## Selecting a crystal from the point defects in crystals that contain oxygen by its substitution energy

Among 9 point defects in crystals that contain oxygen, we searched for one with a substitution energy of 4.36 eV, within 0.20 eV, calculating one candidate at a time with VASP 6.6.1 at the PBE+D3(BJ) level. From earlier calculations, the change in volume per atom is available for all candidates. These values are listed below.

| candidate | crystal structure | defect | change in volume (%) |
|---|---|---|---|
| ZnAl2SiO6 | P-3m1 | Ga-doped, cell of 40 atoms | -2.88 |
| SbOF | Pnma | S-doped, cell of 24 atoms | 3.60 |
| SnO | P4/nmm | Li-doped, cell of 32 atoms | -1.39 |
| HfSnO4 | P-3m1 | P-doped, cell of 24 atoms | 7.43 |
| SbPO4 | P2_1/m | Si-doped, cell of 24 atoms | -1.37 |
| VAsO5 | Pmn2_1 | Mo-doped, cell of 28 atoms | -2.42 |
| NiO2 | P-3m1 | Co-doped, −0.5% biaxial strain in the (0001) plane, cell of 27 atoms | -0.49 |
| LiO8 | C2/m | N-doped, cell of 36 atoms | 1.46 |
| MgZnO2 | Pmma | In-doped, cell of 32 atoms | 3.17 |

In earlier results for point defects in crystals that contain oxygen, crystals with a larger change in volume per atom mostly had a higher substitution energy as well, which guides the selection here. We began with Si-doped SbPO4, whose substitution energy comes out as 0.70 eV. With the result below the target, we turned to In-doped MgZnO2, whose change in volume per atom of 3.17 % is larger, and found 1.35 eV. Being too low, this led us to a candidate with a larger change in volume per atom, namely P-doped HfSnO4 (7.43 %), for which the calculation gives 4.70 eV. As the result is too high, S-doped SbOF was taken next because of its smaller change in volume per atom, 3.60 %, and it gives 4.35 eV. This matches the target of 4.36 eV within the tolerance, so this crystal is the one in question.